For Al3InN4 (P3m1), we search for the biaxial strain in the (0001) plane that brings the volume per atom to 11.48 Å³, accepting any result within 0.01 Å³. All runs use PBEsol in VASP. Runs are available at -1.5, -1, -0.5 and 0 % and at no other settings.

Starting at 0 %, we get a result of 11.65 Å³. The value obtained so far is too high. Since stretching a crystal usually gives it more volume, the next run uses -1 %, which gives 11.48 Å³. With this result inside the tolerance, we stop after two runs.